We want to find the strain along the line at right angles to a shortest lattice vector under uniaxial stress at which GeBi2Te4 (single layer) has a film height of 11.09 Å, within 0.01 Å. The runs are done with PET-MAD-S 1.6, using UPET 0.3.1. The calculations are limited to a fixed set of settings, namely -1.6, -0.8, 0, +0.8 and +1.6 %, and no values in between are available.

We begin at 0 % and obtain 11.02 Å.

The result lies below the target, and one run alone does not tell us the direction. At +1.6 % we get 10.96 Å.

A linear estimate from the last two runs puts the target at roughly -1.87 %. The nearest setting is -1.6 %, which gives 11.09 Å.

That lies within the tolerance of the target, so the search ends here.

The following table gathers the runs from the preceding steps, kept in their original order.

\begin{tabular}{lr}
\hline
strain (\%) & height (Å) \\
\hline
0 & 11.02 \\
1.6 & 10.96 \\
-1.6 & 11.09 \\
\hline
\end{tabular}